At which pressure does the Fermi velocity of PtTeSe (P3m1) reach 5.270 ×10⁵ m/s, within 0.005 ×10⁵ m/s? Calculations with PBE+D3(BJ) in VASP answer this. Runs are available only at 0, 0.5, 1, 1.5 and 2 GPa.

The search starts at 0 GPa, which gives 5.219 ×10⁵ m/s. The starting setting lay at the limit of the range, and its value was below the target. All remaining candidates lay on one side of it. 0.5 GPa was tried next and gave 5.246 ×10⁵ m/s. A linear estimate points to roughly 0.94 GPa, so the next run is at the nearest setting, 1 GPa. It gives 5.273 ×10⁵ m/s. This is within the tolerance. The search ends after three runs.